The question is which biaxial strain in the (001) plane brings the maximum atomic spin moment of CaCoNiGe2 (I-4m2) to 0.553 μB, within 0.020 μB. It is answered with PBEsol in VASP. The data set covers -3, -2, -1 and 0 % and no other settings.

Run 1 is at −2 %. The result is 0.302 μB.

Too low. A single run gives no direction, so we try 0 %. The result is 0.552 μB. This matches the target of 0.553 μB within the tolerance. The search stops after two runs.